Using LDA in SIESTA, we search for the pressure at which the minimum direct gap of Ga2CdS4 (I-4) equals 2.401 eV to within 0.009 eV. All crystal structures had first been relaxed with PBEsol, and the calculations were then carried out on those structures. Here the choice is limited: a run can be performed at 0, 1.5, 3 and 6 GPa, and at no other setting.

Starting at 0 GPa, we obtain 2.224 eV. The first run was made at one end of the range of settings, and its value came out too low. Only settings on one side of it are left to try, so we turn next to 3 GPa, which gives 2.348 eV. The last step went in the right direction but not far enough, so we move further on, to 6 GPa. It gives 2.402 eV. The result therefore lies close enough to the target of 2.401 eV, and we stop after three runs.